## Finding the pressure that gives InNi2Sb (P2_1) a chosen lattice parameter a

The task is to find the pressure at which the lattice parameter a of InNi2Sb (P2_1) reaches 4.796 Å, within 0.005 Å. Calculations with LDA in CP2K answer it. Only 0, 3, 6, 9 and 12 GPa can be used. Other settings are not available for runs.

The search starts at 0 GPa. The result is 4.880 Å.

So far the result is too high. Since pressure usually shortens the lattice parameters, the search moves to 3 GPa. That run gives 4.824 Å.

The value moved toward the target but stopped short. So the next run goes further, to 6 GPa. The result is 4.808 Å.

A straight line through the last two runs reaches the target at about 8.2 GPa. The nearest available setting is 9 GPa. It gives 4.793 Å.

The target is met. The search ends here, after four runs.